# Finding a crystal of a chosen band gap among crystals that contain germanium

The 8 candidates are crystals that contain germanium, and the aim is a band gap of 6.70 eV within 0.20 eV. Calculations use r2SCAN in VASP 6.6.1, one candidate per run. A separate PBEsol relaxation preceded these calculations.

Listed below is the mean atomic mass of each candidate, known beforehand.

| candidate | structure | mean atomic mass (u) |
|---|---|---|
| Co2GeP | P-6m2 | 55.37 |
| VGeO4 | Cmmm | 31.26 |
| Mg2GeO4 | spinel | 26.46 |
| NiPtGe2 | Pmn2_1 | 99.76 |
| CsNaGeF6 | F-43m | 38.06 |
| TiTaGe2O6 | Fm-3m | 47.01 |
| SiGeO4 | P321 | 27.45 |
| CaAg2GeO4 | I-42m | 49.06 |

Among crystals that contain germanium, a higher mean atomic mass has mostly gone with a smaller band gap in earlier results. The choice is guided by this. For NiPtGe2, taken first, the band gap is 0.00 eV. The value lies below the target. A lower mean atomic mass is therefore sought, and CsNaGeF6, at 38.06 u, gives 6.80 eV. This crystal is the one sought, and the search ends.